Target: minimum direct gap = 4.071 eV ± 0.100 eV. Candidates: 14 crystals that contain germanium. Method: PBEsol in FLEUR, one candidate per run. Structures: relaxed with r2SCAN prior to these calculations.

The following table gives the known mean atomic mass of all candidates.

| candidate | mean atomic mass (u) |
|---|---|
| Si7Ge (P-43m) | 33.65 |
| GeSnO4 (Pnc2) | 42.56 |
| HfTiGe2O8 (C2/m) | 41.63 |
| HfSi2GeO8 (Immm) | 36.27 |
| CdGeO3 (R-3) | 46.61 |
| GeSnTeS (R3m) | 87.75 |
| ZnGeO3 (R-3) | 37.20 |
| Si3GeO8 (C2/m) | 23.74 |
| Li2MoGeO6 (R-3) | 27.85 |
| Ge3SnTe4 (C2/m) | 105.88 |
| Cs2GeF6 (Fm-3m) | 50.27 |
| Ge2SiN4 (spinel) | 32.77 |
| GeSnTe2 (R-3m) | 111.63 |
| Si3GeO8 (Cmmm) | 23.74 |

Among crystals that contain germanium, a higher mean atomic mass has in earlier results mostly gone with a smaller minimum direct gap. The choice of candidates follows this rule.

Calculation begins with Ge3SnTe4, which gives 0.328 eV.

The result falls short of the target. The next candidate has a lower mean atomic mass: GeSnO4 (42.56 u), giving 1.449 eV.

Too low. Next: Si3GeO8 (C2/m), with a lower mean atomic mass (23.74 u). Result: 4.031 eV.

This is the crystal sought. The search is complete after three runs.